# Tuning the mean nearest-neighbour distance of ZnTe (wurtzite) by thickness of a film with (11-20) faces

I now ask what thickness of a film with (11-20) faces brings the mean nearest-neighbour distance of ZnTe (wurtzite) to 2.627 Å, allowing a tolerance of 0.001 Å. To find out, I carried out a series of MACE-MPA-0 calculations in MACE. Calculations are available only at the following settings: 4.4, 6.5, 8.7 and 10.9 Å.

A first calculation at 8.7 Å yields 2.633 Å.

Being above the target, this result calls for a second run to establish the direction. At 6.5 Å I obtain 2.627 Å.

The result falls within the tolerance, and two runs were enough to reach it.